This study identifies, by calculation, the biaxial strain in the (0001) plane required for the minimum direct gap of Mo2TeSe2S (P3m1) to equal 1.987 eV within 0.009 eV. All runs use PBE0@PBE as implemented in GPAW 26.7.0. The geometries used here were obtained from earlier relaxations with rev-vdW-DF2. The search is restricted to the discrete settings 0, +0.5, +1 and +1.5 %.

A first run is performed at +0.5 % and gives 1.925 eV. As the result lies below the target and the direction of change is not yet known, a second calculation is carried out at +1 %. It gives 1.864 eV. A linear estimate based on the last two runs places the target near -0.01 %. The closest setting available is 0 %, which yields 1.989 eV. The target is reproduced within the tolerance, and the search terminates at this point.